Strain along [111] under uniaxial stress and the volume per atom of Al (fcc)

The question addressed here is at which strain along [111] under uniaxial stress the volume per atom of Al (fcc) comes to 16.18 Å³ within 0.01 Å³. Calculations with PET-OMAD-S in UPET provide the answer. Calculations are available only at the settings -2, -1, 0, +1 and +2 %.

At -1 %, the initial run gives 16.11 Å³. It is known that stretching a crystal usually gives it more volume. As the result so far is too low, the search moves to 0 %, where the value is 16.18 Å³. The target of 16.18 Å³ is thereby met within the tolerance, and the search ends after two runs.